I look among 10 crystals of two elements for one with a Debye temperature of 194.17 K, to within 20.00 K. Each candidate is calculated in turn with PET-MAD-S 1.6 in UPET.

From earlier calculations I already have the mean nearest-neighbour distance of each candidate:

| candidate | structure | mean nearest-neighbour distance (Å) |
|---|---|---|
| GaN | zinc blende | 1.9476 |
| Ca3Al | Fm-3m | 3.4323 |
| Cu3Au | Cu3Au type | 2.6475 |
| Ca2Bi | I4/mmm | 3.2698 |
| BaIn3 | Cu3Au type | 3.5297 |
| CdSb4 | P2_1/c | 2.8576 |
| SiSn | wurtzite | 2.6090 |
| Ge7Pb3 | Cm | 2.5654 |
| ZrC | rock salt | 2.3619 |
| Au7Sn | Fm-3m | 2.9639 |

For crystals of two elements, earlier results suggest that the Debye temperature is mostly lower where the mean nearest-neighbour distance is larger. I pick candidates on that basis. Run 1 is Ca2Bi, giving 231.78 K. That is above the target. I move to a larger mean nearest-neighbour distance and take Ca3Al (3.4323 Å), which gives 284.52 K. Ca3Al does not follow the guide: its result is further off. So mean nearest-neighbour distance is not the only thing that matters, and I continue. Since the value is too high, I pick BaIn3, whose mean nearest-neighbour distance is larger at 3.5297 Å. Result: 181.72 K. That is the one. I stop here.